At which strain along [100] under uniaxial stress does the uniaxial stress of VWSi4 (Cmmm) reach 2.198 GPa, within 0.400 GPa? Calculations with r2SCAN in VASP answer this. Runs can be made at -1, -0.5, +0.5 and +1 % only.

The search starts at -1 %. This gives -4.565 GPa.

So far the value was too low. The search moved to +0.5 % because more stretching needs more tensile stress. This run gave 2.183 GPa. The result lies within the tolerance. No further runs were needed.